### Screening crystals of space group P4mm for a target elastic constant C11

Which of 13 crystals of space group P4mm has an elastic constant C11 of 84.3 GPa, within 10.0 GPa? We calculate the elastic constant C11 for one candidate at a time with PBEsol in VASP 6.6.1. The following table gives the known volume per atom of the candidates. All values are from earlier calculations.

\begin{tabular}{lr}
\hline
candidate & volume per atom (Å³) \\
\hline
NbAlCoRu & 13.598 \\
NiPtSiGe & 13.644 \\
BaCd2AsP & 29.143 \\
Sr2Cu2SeSF2 & 16.996 \\
Na2Zn2SiSe & 20.383 \\
TaAl3Ru2 & 14.295 \\
GaInSbP & 23.755 \\
LiNbO3 & 12.380 \\
Al3PtRhRu & 13.470 \\
MnAl2Mo3 & 14.273 \\
Al3NiPtIr & 13.158 \\
CoNi3Pt2Si6 & 12.398 \\
NaSr2SiI & 42.018 \\
\hline
\end{tabular}

Among crystals of space group P4mm, a larger volume per atom mostly goes with a lower elastic constant C11. Earlier results show this, and the search uses it.

1. First candidate: NbAlCoRu. Result: 286.9 GPa.
2. The result is above the target. Next is GaInSbP, whose volume per atom is larger, at 23.755 Å³. It gives 65.8 GPa.
3. A linear estimate from the last two results gives a volume per atom of about 22.905 Å³. The closest remaining candidate is Na2Zn2SiSe, at 20.383 Å³. The result is 93.5 GPa.

The search is complete. This is the crystal it was looking for.